## Choice of the biaxial strain in the (0001) plane for a prescribed mean nearest-neighbour distance of SiS2 (CdI2 type)

Calculations with LDA (ABINIT 10.8.3) are used to find the biaxial strain in the (0001) plane that brings the mean nearest-neighbour distance of SiS2 (CdI2 type) to 2.323 Å, within 0.002 Å. Calculations are available only at the following settings: -1.5, 0, +1.5 and +3 %.

The search starts at +1.5 %, giving 2.306 Å. It is known that stretching a crystal usually moves its atoms apart. As the value so far is too low, the search moves to +3 %, which gives 2.323 Å. With this result inside the tolerance, the search concludes after two runs.